For Ga2O3 (C2/m), we look for the biaxial strain in the (010) plane at which the minimum direct gap comes to 3.06 eV, allowing a deviation of 0.02 eV. Each run uses r2SCAN in the unnamed plane-wave code. Calculations are available only at the following settings: -1.5, 0, +1.5 and +3 %.

To start, we try +1.5 %, which gives 2.90 eV.

One run cannot show whether to increase or decrease the setting, and the value is too low. At +3 % we obtain 2.73 eV.

Next, a straight line through the two latest points suggests about +0.1 %. The nearest available choice, 0 %, yields 3.05 eV.

So 0 % is the answer, giving 3.05 eV.